Goal: a formation energy of -1.676 eV/atom, within 0.090 eV/atom. Candidates: 12 crystals that contain magnesium. Method: r2SCAN+D3(BJ)-ATM in the unnamed plane-wave code, one candidate per run. The table below gives the mean nearest-neighbour distance for each candidate. The values come from earlier calculations.

```
candidate	structure	mean nearest-neighbour distance (Å)
SrMgO2	P4/mmm	2.392
Mg4SiSnO8	F-43m	1.863
MgSiO3	Ibam	1.679
Mg2Zn3CdO6	P31m	1.974
Mg3Zn5Te8	Cm	2.665
MgCdSn2P4	I-4	2.522
Mg3CdSiSnO8	R3m	1.882
MgZnO2	R-3m	2.105
MgZnSiGeP4	I-4	2.309
MgGeN2	I-42d	1.919
Mg3ZnSiSnO8	R3m	1.865
Mg2ZnCd2S5	Imm2	2.430
```

Earlier results for crystals that contain magnesium help here. In these, the formation energy is mostly higher when the mean nearest-neighbour distance is larger.

First candidate: Mg4SiSnO8. Result: -2.759 eV/atom.

The result is below the target. We pick a crystal with a larger mean nearest-neighbour distance. This is MgZnSiGeP4, at 2.309 Å. It gives -0.385 eV/atom.

A straight line through the last two results puts the target at a mean nearest-neighbour distance of about 2.066 Å. Of those left, MgZnO2 comes nearest, with 2.105 Å. It gives -2.289 eV/atom.

Result: no crystal found. The runs so far and the search rule place the mean nearest-neighbour distance between 2.105 Å and 2.309 Å. No untried candidate lies in that range. The closest value came from MgZnO2, with -2.289 eV/atom.